## Finding a target band gap among crystals that contain cadmium

We search among 10 crystals that contain cadmium for one with a band gap of 1.3 eV within 0.1 eV, computing one candidate after the other with mBJ in VASP. We take the crystal structures from an earlier relaxation with r2SCAN. We start from the known mean atomic mass of all candidates:

```json
[
  {"candidate": "Zn2CdSeS2 (I-4m2)", "mean atomic mass (u)": 64.38},
  {"candidate": "Al3GaCd2S8 (C2)", "mean atomic mass (u)": 45.14},
  {"candidate": "Ca5CdO6 (P2/m)", "mean atomic mass (u)": 34.07},
  {"candidate": "CdBi2O6 (Pmn2_1)", "mean atomic mass (u)": 69.60},
  {"candidate": "BeCd3SeS3 (R3m)", "mean atomic mass (u)": 65.17},
  {"candidate": "Cd2TeSe (P-4m2)", "mean atomic mass (u)": 107.85},
  {"candidate": "MnCdSe2 (Cm)", "mean atomic mass (u)": 81.32},
  {"candidate": "Cd4Te2SeS (P3m1)", "mean atomic mass (u)": 101.98},
  {"candidate": "Zn2CdHg2S5 (Imm2)", "mean atomic mass (u)": 80.47},
  {"candidate": "MgZnCd2S4 (P3m1)", "mean atomic mass (u)": 55.34}
]
```

To choose candidates, we use a trend from earlier results: among crystals that contain cadmium, a higher mean atomic mass mostly comes with a smaller band gap.

1. We start with BeCd3SeS3, which gives 2.8 eV.
2. Since the value is too high, we choose Cd4Te2SeS, with a higher mean atomic mass of 101.98 u, and obtain 1.3 eV.

The result satisfies the target 1.3 eV, so the search ends here. It takes two runs.